Selecting from crystals of space group Cmc2_1 that contain sulfur by minimum direct gap

We have 8 crystals of space group Cmc2_1 that contain sulfur and want one with a minimum direct gap of 2.255 eV, allowing 0.040 eV. Calculations with PBEsol in the unnamed plane-wave code are made for one candidate at a time. For each candidate, the table lists the formation energy from earlier calculations.

| candidate | formation energy (eV/atom) |
|---|---|
| K2S3 | −0.8394 |
| MgPb2Se2S | −0.7532 |
| MgZn2Se2S | −0.9027 |
| Cu2SiS3 | −0.4993 |
| Mg2ZnSe2S | −1.0853 |
| Zn2CdSeS2 | −0.7198 |
| MgCd2Se2S | −0.8291 |
| Mg2CdSeS2 | −1.1167 |

Among crystals of space group Cmc2_1 that contain sulfur, a higher formation energy has mostly gone together with a smaller minimum direct gap in earlier results, and this guides our choice.

Our first candidate, MgPb2Se2S, has a minimum direct gap of 1.005 eV. This is too low, so we turn to a crystal with a lower formation energy: Mg2CdSeS2, whose formation energy is −1.1167 eV/atom. It gives 2.281 eV. That is close enough to the target of 2.255 eV, so this crystal is our answer.